## Screening crystals of space group P3m1 for a target effective hole mass

This section searches 15 crystals of space group P3m1 for one with an effective hole mass of 0.229 mₑ, within 0.030 mₑ, calculating one candidate at a time with mBJ in VASP. All calculations use structures relaxed beforehand with r2SCAN.

Known values of minimum direct gap, from earlier calculations, are collected in the table below for all candidates.

| candidate | minimum direct gap (eV) |
|---|---|
| Al2BN3 | 5.50 |
| Mg4Te2SeS | 2.86 |
| Mg4SiGeO8 | 6.39 |
| AlGaInAs3 | 1.03 |
| AlGa4InN6 | 1.88 |
| ZnCdTe2 | 1.87 |
| ZnHgTeS | 0.37 |
| Cd4Te2SeS | 1.34 |
| YScAlN3 | 2.37 |
| Zn4CdS5 | 2.81 |
| YScGaN3 | 2.63 |
| Zn4Te2SeS | 1.77 |
| Cd6SeS5 | 2.16 |
| Mg4TeSe3 | 2.89 |
| MgPbS2 | 2.47 |

In earlier results for crystals of space group P3m1, those with a larger minimum direct gap were mostly the ones with a larger effective hole mass. This is used to pick the next candidate. A first calculation, for Cd4Te2SeS, yields an effective hole mass of 0.417 mₑ. For AlGaInAs3, chosen for its smaller minimum direct gap of 1.03 eV after a result that was too high, the calculation gives 0.213 mₑ. With this crystal found, the search is complete after two runs.